Picking one of the crystals that contain lead by its minimum direct gap

We search 15 crystals that contain lead for one with a minimum direct gap of 1.543 eV, give or take 0.080 eV, running LDA in SIESTA for one candidate at a time. For each candidate, the mean nearest-neighbour distance is already known from earlier calculations. The table collects these values.

| candidate | mean nearest-neighbour distance (Å) |
|---|---|
| Mg2SnPb2S5 (R3m) | 2.7402 |
| HfPbO3 (P4mm) | 2.1307 |
| GePbC2 (P-4m2) | 2.0749 |
| TaPb2BiO6 (Pmm2) | 2.0789 |
| SnPbO2 (P4mm) | 2.2408 |
| Ba2PbAs2 (Cmc2_1) | 2.9734 |
| HfTiPb2O6 (I4mm) | 2.0684 |
| PbZrO3 (cubic perovskite) | 2.2279 |
| BePbSeS (P3m1) | 2.2988 |
| PbF4 (I4/mmm) | 2.0581 |
| RbNaPb2I6 (P4/mmm) | 3.3405 |
| MgSnPbBr6 (P312) | 2.7440 |
| Li8PbO6 (R-3) | 1.9163 |
| ZnHg2PbTe4 (R3m) | 2.7757 |
| Ba3Ta2PbO9 (P-3m1) | 2.1556 |

Earlier results for crystals that contain lead show that those with a larger mean nearest-neighbour distance mostly have a smaller minimum direct gap. This guides the choice of candidates. ZnHg2PbTe4 goes first, with a minimum direct gap of 0.521 eV. Below target, so a smaller mean nearest-neighbour distance is next: SnPbO2 (2.2408 Å) gives 1.569 eV. That settles it. This crystal is the one sought, found after two runs.